A target minimum direct gap sought within crystals of four elements

The aim is to identify, among 8 crystals of four elements, one whose minimum direct gap equals 0.383 eV within 0.050 eV. Each candidate is calculated separately in Quantum ESPRESSO 7.5 using PBE. All structures used here were previously relaxed with rev-vdW-DF2.

For all candidates, the mean atomic mass is available in advance, as shown below.

```
candidate          mean atomic mass (u)
GeBi2Te2Se2 (R3m)                 129.1
GeBiSbTe4 (R3m)                   130.5
Mo4Te5SeS2 (Pm)                    97.1
Ge4TeSe2S (Pm)                     76.0
GeBi2As2I2 (R-3m)                 127.7
TaPb2BiO6 (Pmm2)                   90.0
TaSn2BiO6 (Pmm2)                   72.3
NbSn2SbO6 (Amm2)                   54.8
```

Previous results for crystals of four elements suggest that the minimum direct gap is mostly smaller when the mean atomic mass is higher, and the candidates are chosen accordingly. For the first candidate, Ge4TeSe2S, the calculation yields 0.653 eV. Too high, so TaPb2BiO6 is tried next, with a higher mean atomic mass of 90.0 u. Its result is 1.677 eV. Contrary to expectation, TaPb2BiO6 gives a value further from the target. The mean atomic mass is evidently not the only factor, and the search proceeds. With the value too high, GeBiSbTe4 is chosen next for its higher mean atomic mass of 130.5 u. The calculation returns 0.364 eV. This crystal therefore meets the target of 0.383 eV within the tolerance and is the one sought.